### The hunt for a set defect formation energy among silicon vacancies in crystals that contain nitrogen

The search here runs through 12 silicon vacancies in crystals that contain nitrogen, looking for a defect formation energy of 9.760 eV within 0.200 eV. Each candidate is calculated in turn with MACE-MPA-0, using MACE.

Previous calculations supply the maximum shift of a host atom for all of the candidates, collected here.

```
candidate     crystal structure                                      defect  max. shift of a host atom (Å)
Ge2SiN4                  P2_1/m                Si vacancy, cell of 27 atoms                            0.2
HfSi2Ge2SnN8                 P1  Si vacancy (site 2 of 2), cell of 27 atoms                            0.6
Si5CN8                      I-4  Si vacancy (site 2 of 2), cell of 55 atoms                            0.1
Zn2SiGeN4                    Pc                Si vacancy, cell of 31 atoms                            0.3
MgSiN2                   Pna2_1                Si vacancy, cell of 31 atoms                            0.2
Si3Ge3N8                     C2  Si vacancy (site 1 of 2), cell of 27 atoms                            0.8
Si3Ge2SnN8                   Pm  Si vacancy (site 1 of 3), cell of 27 atoms                            1.6
Si2GeN4                  P2_1/m  Si vacancy (site 1 of 2), cell of 27 atoms                            0.2
Si3N4                      P31c  Si vacancy (site 1 of 2), cell of 27 atoms                            1.1
Si2CN4                     Aea2                Si vacancy, cell of 27 atoms                            1.2
Si5SnN8                      Pm  Si vacancy (site 2 of 5), cell of 27 atoms                            1.5
Mg2SiGeN4                   I-4                Si vacancy, cell of 39 atoms                            0.2
```

Guided by earlier results for silicon vacancies in crystals that contain nitrogen, the search relies on the finding that those with a larger maximum shift of a host atom mostly show a lower defect formation energy. The search starts with the Si vacancy in Mg2SiGeN4, which gives 12.194 eV. Since the value is above the target, the Si vacancy in Si3N4 follows, its maximum shift of a host atom of 1.1 Å being larger. It returns 9.713 eV. That matches the target of 9.760 eV, so this crystal is the one sought.